For Ba2SrO3 (P-3m1), the pressure is sought at which the minimum direct gap equals 2.48 eV, within 0.01 eV. Calculations with PBE, carried out in FLEUR, provide the answer. Calculations can be performed only at the following settings: 0, 1, 2, 3 and 4 GPa.

The first run, at 0 GPa, gives 2.51 eV.

The next run uses 1 GPa and gives 2.47 eV. It was chosen because the first run, at a setting at one end of the range, had given a value that was too high, which left only settings on one side.

This value lies within the tolerance, so no further runs are needed.